The pressure at which CoCu2SiS4 (I-42m) reaches a given mean nearest-neighbour distance

The question here is what pressure brings the mean nearest-neighbour distance of CoCu2SiS4 (I-42m) to 2.164 Å, within 0.003 Å. Runs with PBEsol in VASP 6.6.1 are used to find it. The data set contains runs for 0, 2.5, 5 and 10 GPa, and for no other settings.

A first run is made at 0 GPa. It gives 2.195 Å.

The value so far is too high. Since pressure usually brings the atoms closer together, the next run uses 5 GPa, which gives 2.165 Å. The result is within the tolerance, so the search stops here.